On the electron affinity of films that contain germanium and the choice of a crystal with a set value

To find which of 11 films that contain germanium reaches an electron affinity of 3.626 eV to within 0.050 eV, candidates were calculated in turn using PBE as implemented in CP2K 2026.2. All calculations start from geometries that had been relaxed with PBEsol.

The band gap of each candidate is known from earlier calculations and is listed in the following table.

| candidate | crystal structure | film | band gap (eV) |
|---|---|---|---|
| Si5Ge(100) | Imm2 | 5.8 Å, H-capped | 1.52 |
| ZrGeO4(001) | I4_1/a | 10.5 Å | 3.87 |
| ZnGeN2(100) | Pna2_1 | 5.4 Å | 1.62 |
| Ge4Sn2Te3Se3(010) | Cm | 18.8 Å | 0.33 |
| MgGeN2(11-20) | P3m1 | 8.0 Å | 0.76 |
| Ge2Sb2Te5(010) | Cm | 6.0 Å | 0.43 |
| Si2Ge5C(11-20) | P3m1 | 9.4 Å | 0.17 |
| Si3Ge(110) | Pmn2_1 | 10.4 Å, H-capped | 1.39 |
| Si3Ge3SnC(010) | Cm | 3.8 Å | 0.67 |
| SiGe2Sn(100) | Pmn2_1 | 4.1 Å, H-capped | 1.91 |
| Ti2GeO6(001) | C2 | 11.9 Å | 3.37 |

Earlier results for films that contain germanium show that those with a larger band gap mostly have a smaller electron affinity, and this trend guided the choice.

The first candidate is ZnGeN2(100), whose electron affinity comes out as 4.077 eV. As the value is above the target, Ti2GeO6(001) is chosen next for its larger band gap of 3.37 eV, and it gives 3.647 eV. Its result meets the target of 3.626 eV within the tolerance, which identifies it as the crystal sought.